Finding the share of Al replaced by Ti that gives AlN (rock salt) the wanted heat capacity at 300 K

So, for AlN (rock salt), we're looking for the share of Al replaced by Ti where the heat capacity at 300 K comes out at 16.97 J/(K·mol of atoms), within 0.10 J/(K·mol of atoms). Each run is a PET-OMAD-S calculation in UPET 0.3.1. The runs available to us cover 0, 25, 50, 75 and 100 %, and nothing in between.

At 50 %, the first calculation comes out at 17.78 J/(K·mol of atoms). Higher than we want. A single run can't show the direction, so we take 100 % next and get 18.39 J/(K·mol of atoms).

Wrong direction. The next run is on the other side, at 25 %, which gives 17.04 J/(K·mol of atoms). That is within the tolerance, so we stop.